This section looks for the biaxial strain in the (110) plane at which the volume per atom of V3Co (Pm-3n) comes to 12.13 Å³ (to within 0.03 Å³). The calculations use r2SCAN in the unnamed code. The choice of settings is limited to -2, -1, 0, +1 and +2 %, and no further values can be calculated.

Starting at +1 %, we obtain 12.44 Å³.

The value so far is too high. Since stretching a crystal usually gives it more volume, the next setting to try is -1 %, which gives 12.14 Å³. This is within the tolerance of the target, and the search is complete.